# Thickness of a film with (010) faces and the density of states near the Fermi level of HfTiN (Cmmm)

Task: find the thickness of a film with (010) faces at which HfTiN (Cmmm) has a density of states near the Fermi level of 0.77 states/eV per atom (tolerance 0.01 states/eV per atom). Method: PBE, in VASP 6.6.1. Given: calculations can be carried out at 3.8, 7.5, 11.3 and 15.1 Å and at no intermediate or further setting.

Starting at 11.3 Å: 0.85 states/eV per atom. The value is too high. One run does not give the direction, so a second run follows at 3.8 Å: 1.03 states/eV per atom. Going the other way, to 15.1 Å: 0.77 states/eV per atom. The result lies within the tolerance around the target 0.77 states/eV per atom. The search stops after three runs.